A target mean nearest-neighbour distance among crystals that contain nitrogen

Among 10 crystals that contain nitrogen, the search looks for one with a mean nearest-neighbour distance of 2.138 Å, within 0.010 Å. Each candidate is calculated separately with r2SCAN in VASP. The mean atomic mass of each candidate is already known and is listed below.

```
candidate	mean atomic mass (u)
Sc4Al3N7 (R-3m)	25.63
ZrTiCN (P4/mmm)	41.28
Ga3As2N5 (I-4m2)	42.90
Ti2Nb3N5 (R-3m)	44.45
Y3Sc2InN6 (Cm)	46.29
Mg3Zn3Al4N8 (C2)	27.17
Sc5GaN6 (C2/m)	31.55
GaIn2N3 (P-3m1)	56.90
Si2SnN4 (Imma)	32.99
HfW2N3 (P2/m)	98.03
```

The choice of candidate follows a trend from earlier results for crystals that contain nitrogen: where the mean atomic mass is higher, the mean nearest-neighbour distance is mostly larger as well. The search starts with Y3Sc2InN6, which gives 2.312 Å. Since the value is above the target, a crystal with a lower mean atomic mass is chosen next. This is Sc4Al3N7, at 25.63 u, and it gives 2.143 Å. This crystal meets the target of 2.138 Å, found after two runs.